The aim of this search is a defect formation energy of 4.25 eV within 0.10 eV among 10 chlorine vacancies in crystals that contain chlorine. The defect formation energy of each candidate was calculated individually with PBEsol in Quantum ESPRESSO. From earlier calculations, I have the following values of maximum shift of a host atom for the candidates.

```
candidate  crystal structure                                                                  defect  max. shift of a host atom (Å)
Cs2SbCl6            I4_1/amd                              Cl vacancy (site 3 of 4), cell of 35 atoms                          0.315
CaCl2               fluorite                                            Cl vacancy, cell of 23 atoms                          0.079
BaCl2                   Pnma                             Cl vacancy (12-fold site), cell of 23 atoms                          0.121
PbHCl               P6_3/mmc                                            Cl vacancy, cell of 23 atoms                          0.231
Y2PCl3                P4/mmm                              Cl vacancy (4-fold site), cell of 23 atoms                          0.078
NaMnCl3                  R-3                                            Cl vacancy, cell of 29 atoms                          0.506
CsAuCl3               I4/mmm                              Cl vacancy (site 1 of 2), cell of 29 atoms                          0.526
Li3ClO                 Pm-3m                                            Cl vacancy, cell of 39 atoms                          0.010
K2PdCl4               P4/mmm  Cl vacancy, +0.75% biaxial strain in the (001) plane, cell of 27 atoms                          0.222
PbCl2               fluorite                                            Cl vacancy, cell of 23 atoms                          0.083
```

To choose among the candidates, I relied on earlier results for chlorine vacancies in crystals that contain chlorine: in these, the defect formation energy is mostly lower where the maximum shift of a host atom is larger.

The first candidate is the Cl vacancy in CsAuCl3, whose defect formation energy comes out as 1.95 eV.

Because this is too low, I picked the Cl vacancy in K2PdCl4 next, with a smaller maximum shift of a host atom (0.222 Å). The calculation yields 2.51 eV.

Since the result falls short of the target, the next candidate has a smaller maximum shift of a host atom. I took the Cl vacancy in Y2PCl3 (0.078 Å) and obtained 4.82 eV.

A straight line through the last two results puts the target at a maximum shift of a host atom of about 0.114 Å. Of the remaining candidates, the Cl vacancy in BaCl2 comes nearest (0.121 Å), and it gives 4.29 eV.

For the Cl vacancy in BaCl2, I obtain 4.29 eV, which satisfies the target after four runs.